## Finding a target band gap within crystals that contain tin

The task is to find, among 11 crystals that contain tin, a crystal whose band gap is 3.228 eV, within 0.100 eV. Each candidate is calculated in turn with HSE06 as implemented in VASP. The calculations start from structures that had been relaxed with PBE.

The mean atomic mass of each candidate is already known and is listed below.

```
candidate  structure  mean atomic mass (u)
Si2Sn           P3m1                    58
Ti2Sn3O10       Cmm2                    41
SrSnN2        P4/nmm                    59
MgZn4SnO6         Cm                    42
Si3SnC4         P3m1                    31
K2SnPbCl6     P4/mmm                    62
Si3Sn          P-4m2                    51
SnSiO4           I-4                    35
SiGe2Sn         P3m1                    73
Si6Ge5Sn          Cm                    54
TiSnO4        I4_1md                    38
```

In crystals that contain tin, as earlier results show, those with a higher mean atomic mass mostly have a smaller band gap. The search is directed accordingly.

The search begins with Si2Sn. Its band gap is 0.594 eV. This is too low, so a crystal with a lower mean atomic mass comes next: SnSiO4, whose mean atomic mass is 35 u. It gives 4.939 eV. A linear estimate from the last two results places the target near a mean atomic mass of 44 u. The closest remaining candidate is MgZn4SnO6 (42 u), which yields 1.487 eV. From the last two results, a linear estimate suggests a mean atomic mass of about 38 u. We therefore calculate TiSnO4, whose mean atomic mass of 38 u is the closest left, and obtain 3.265 eV. The search thus ends with this crystal, which meets the target within the tolerance.